## Picking a crystal from crystals that contain caesium by its density

I looked for a crystal among 10 crystals that contain caesium with a density of 4.1 g/cm³, give or take 0.1 g/cm³. Each candidate was calculated in turn with r2SCAN+rVV10 in VASP. The candidates, with their known mean atomic mass:

| candidate | structure | mean atomic mass (u) |
|---|---|---|
| Cs2TeCl6 | Fm-3m | 67 |
| CsCdCl3 | cubic perovskite | 70 |
| CsAu | CsCl type | 165 |
| Cs2PdI6 | I4/mmm | 126 |
| CsCaCl3 | cubic perovskite | 56 |
| Cs2PtI6 | Fm-3m | 136 |
| CsKLaAgCl6 | F-43m | 63 |
| Cs2Al2Sb2O7 | P-3m1 | 52 |
| CsCl | CsCl type | 84 |
| Cs2S3 | Cmc2_1 | 72 |

The choice follows a trend seen earlier among crystals that contain caesium, where a higher mean atomic mass mostly goes with a higher density.

For CsCaCl3, the first one I calculated, the density is 3.0 g/cm³. To bring the value up I chose CsCl, with a higher mean atomic mass (84 u). It gives 4.1 g/cm³. That is close enough to 4.1 g/cm³, so the search ends with this crystal.